Crystals that contain iron screened by elastic constant C44

The aim was to find which of 13 crystals that contain iron had an elastic constant C44 of 119.7 GPa, within 4.0 GPa. The elastic constant C44 was calculated for one candidate at a time with MACE-MPA-0 in MACE 0.3.16. Values of the volume per atom were available from earlier calculations for all candidates. They are collected in the table below.

| candidate | structure | volume per atom (Å³) |
|---|---|---|
| Ba2FeSnO6 | P4/mmm | 13.898 |
| Ba2TaFeO6 | P4/mmm | 13.944 |
| InFe2Co4Si | R-3m | 12.193 |
| FeMoB | P-62m | 10.248 |
| FePb2H6 | Fm-3m | 10.940 |
| Mn2FeSb | F-43m | 13.574 |
| Fe2CoNi2 | I4mm | 11.351 |
| Ta3Fe3S8 | R-3m | 17.905 |
| CaZn5CdFe5 | P3m1 | 15.767 |
| LiFePt2 | P4/mmm | 13.782 |
| FeCo3Cu3Mo | P-4m2 | 11.878 |
| Fe2NiPt | P4mm | 12.909 |
| FeCoCuPb | F-43m | 14.695 |

Among crystals that contain iron, a larger volume per atom mostly went with a lower elastic constant C44 in earlier results, and the search made use of this. The first candidate was Mn2FeSb, with an elastic constant C44 of 104.8 GPa. The value fell short of the target, so the search moved to a smaller volume per atom, taking Fe2NiPt (12.909 Å³). It gave 114.2 GPa. A straight line through the last two results put the target at a volume per atom of about 12.520 Å³. Of the crystals left, InFe2Co4Si came nearest (12.193 Å³), and it gave 73.9 GPa. The result for InFe2Co4Si moved away from the target, against the rule of thumb, so the volume per atom was not all that mattered. The search continued. Being too low, this pointed to a crystal with a smaller volume per atom. The choice was FeMoB, with 10.248 Å³, and it gave 182.4 GPa. From the last two results, a straight line pointed to a volume per atom of about 11.372 Å³. The remaining crystal closest to this was Fe2CoNi2, with 11.351 Å³. Its result was 119.4 GPa. The target of 119.7 GPa was met by Fe2CoNi2, at 119.4 GPa, after five runs.